### Finding the share of Hf replaced by V that sets the lattice parameter c of HfC (rock salt)

We ask at which share of Hf replaced by V the lattice parameter c of HfC (rock salt) reaches 4.1236 Å, within 0.0200 Å. PBEsol calculations in GPAW answer this. Calculations are available only at 0, 33.3, 66.7 and 100 %.

Run one uses 0 % and gives 4.6163 Å. The search began at an end of the available settings. That result exceeds the target. The next candidate is 33.3 %, on the only side left. It yields 4.4890 Å. The last step went the right way but not far enough. The next run, at 66.7 %, gives 4.3453 Å. The change was in the right direction but too small. We go further, to 100 %, and obtain 4.1290 Å. The target is reached within the tolerance. In total, four runs were made.